Among 10 crystals of three elements, we look for one whose Young's modulus comes to 383.92 GPa, allowing 8.00 GPa either way. We calculate the Young's modulus with MACE-MPA-0+D3(BJ) in MACE, one crystal at a time.

The following table gives one value per candidate: its mean nearest-neighbour distance, as found in earlier calculations.

\begin{tabular}{lr}
\hline
candidate & mean nearest-neighbour distance (Å) \\
\hline
GaIn5As6 (Pm) & 2.59 \\
TiNiGe (half-Heusler) & 2.42 \\
CuAgCl2 (P4/mmm) & 2.65 \\
ScSiSe3 (R-3) & 2.37 \\
AlInO3 (R-3) & 1.94 \\
Si3SnO8 (Immm) & 1.81 \\
SiSn3C4 (P-43m) & 2.02 \\
LiGaSe2 (I-42d) & 2.44 \\
SnSeS (P3m1) & 2.63 \\
GeBiTe3 (R-3) & 2.69 \\
\hline
\end{tabular}

Among crystals of three elements, a larger mean nearest-neighbour distance mostly goes together with a lower Young's modulus, as earlier results show. This gives us a useful hint for choosing the next candidate. To begin, we calculate GeBiTe3 and obtain a Young's modulus of 43.25 GPa. Too low, so next comes Si3SnO8 with a smaller mean nearest-neighbour distance of 1.81 Å, giving 386.54 GPa. Because this result is within the tolerance, this crystal is the one we were looking for.